## Finding a crystal with a set effective electron mass among crystals that contain selenium

Out of 8 crystals that contain selenium, we want the one with an effective electron mass of 0.11 mₑ within 0.02 mₑ. The effective electron mass comes from PBE+D2 calculations in Quantum ESPRESSO, done candidate by candidate. We did not relax the structures again here. They come from an earlier relaxation with PBE+D3(BJ). For each candidate, the band gap is known from earlier calculations and is given in the following table.

```
candidate  structure  band gap (eV)
GaInSe2          R3m           0.33
ScSbTeSe2        R3m           0.50
In4Se3S         P3m1           0.38
GaIn3Se3S       P3m1           0.47
Al4Se3S         P3m1           1.24
Ga4Se3S         P3m1           0.93
In2SeS         P-3m1           0.55
MoSe2       P6_3/mmc           0.73
```

Earlier results for crystals that contain selenium show that those with a larger band gap mostly have a larger effective electron mass. We use this to guide the choice among the candidates. For MoSe2, the first candidate, the effective electron mass is 0.52 mₑ. That is too high, so next we take a crystal with a smaller band gap: GaInSe2, whose band gap is 0.33 eV. It gives 0.07 mₑ. Fitting a straight line to the last two results gives an estimated band gap of 0.37 eV. In4Se3S, at 0.38 eV, is the best match left. It yields 0.08 mₑ. Since we fell short, we look for a larger band gap. GaIn3Se3S, at 0.47 eV, gives 0.09 mₑ. That is within the tolerance, so this is the crystal we were looking for.